# Finding a crystal with a set elastic constant C33 among crystals of space group P3m1 that contain arsenic

To find the crystal among 13 crystals of space group P3m1 that contain arsenic whose elastic constant C33 is 128 GPa, within 5 GPa, the candidates were calculated one by one with the unnamed code at the PBEsol level.

For each of the candidates, the mean nearest-neighbour distance had already been calculated previously, and the values are listed below.

```json
[
  {"candidate": "GaIn3As4", "mean nearest-neighbour distance (Å)": 2.57},
  {"candidate": "Sc3GaAs4", "mean nearest-neighbour distance (Å)": 2.60},
  {"candidate": "AlB2AsP2", "mean nearest-neighbour distance (Å)": 2.07},
  {"candidate": "GaB2SbAs2", "mean nearest-neighbour distance (Å)": 2.14},
  {"candidate": "Al5InAsN5", "mean nearest-neighbour distance (Å)": 1.94},
  {"candidate": "Al6As5P", "mean nearest-neighbour distance (Å)": 2.43},
  {"candidate": "AlInAsP", "mean nearest-neighbour distance (Å)": 2.47},
  {"candidate": "Ga2SbAsN2", "mean nearest-neighbour distance (Å)": 2.14},
  {"candidate": "Ga6As5P", "mean nearest-neighbour distance (Å)": 2.42},
  {"candidate": "Ga3InSb2As2", "mean nearest-neighbour distance (Å)": 2.56},
  {"candidate": "AlGa2SbAs2", "mean nearest-neighbour distance (Å)": 2.48},
  {"candidate": "GaInAs2", "mean nearest-neighbour distance (Å)": 2.50},
  {"candidate": "AlGa2Sb2As", "mean nearest-neighbour distance (Å)": 2.55}
]
```

Among crystals of space group P3m1 that contain arsenic, previous results suggest that when the mean nearest-neighbour distance is larger, the elastic constant C33 is mostly lower, so this relation was used to select candidates.

The search begins with Ga3InSb2As2, for which the calculation gives 120 GPa.

As this is too low, a crystal with a smaller mean nearest-neighbour distance was needed, so GaInAs2 (mean nearest-neighbour distance of 2.50 Å) came next and gave 129 GPa.

GaInAs2 meets the target with 129 GPa, so the search ends after two runs.